At which share of Al replaced by Ga does the longitudinal speed of sound of Al2O3 (R-3c) come to 7.7 km/s, within 0.2 km/s? The following runs with r2SCAN in VASP 6.6.1 settle this. The available settings are 0, 25, 50, 75 and 100 %. Calculations at any other setting cannot be requested.

The search begins with a run at 0 %, which gives 11.0 km/s. The first run used the setting at one end of the available range, and its result was too high. That leaves only the settings on one side, so the workflow moves on to 25 %, which gives 9.8 km/s.

A linear estimate based on the last two runs points to about 69 %. At 75 %, the closest setting available, we obtain 8.2 km/s. Drawing a straight line through the last two results, we expect the target near 91 %. We run the closest available setting, 100 %, and get 7.6 km/s. The result is within the tolerance, which ends the search.

The following table gives each run from the steps above, in the order in which they were made.

| share replaced (%) | longitudinal speed of sound (km/s) |
|---|---|
| 0 | 11.0 |
| 25 | 9.8 |
| 75 | 8.2 |
| 100 | 7.6 |